The question addressed here is what biaxial strain in its plane gives Sb4Te3Se3 (single layer) a band gap of 0.88 eV, within 0.01 eV. It is answered by a sequence of HSE06@PBE calculations in GPAW 26.7.0. The calculations start from structures that had already been relaxed at the r2SCAN level. Calculations are available only at the following settings: 0, +1.5, +3 and +4.5 %.

The search begins at 0 %, where the result is 1.04 eV. At the extreme setting used first, the value was too high. This leaves only the settings on one side to be tried. The run at +1.5 % gives 0.96 eV. The straight line defined by the last two runs meets the target at approximately +3.0 %. The next run is therefore made at +3 %, the nearest available setting, giving 0.90 eV. The change went the right way but fell short of the target. The setting is therefore moved further, to +4.5 %, where the result is 0.85 eV. Although the target of 0.88 eV lies between the results for +3 % and +4.5 %, two adjacent settings, neither result is within the tolerance, and no further setting remains. Of the two, +3 % is closer, with 0.90 eV. A linear estimate places the target at about +3.6 %.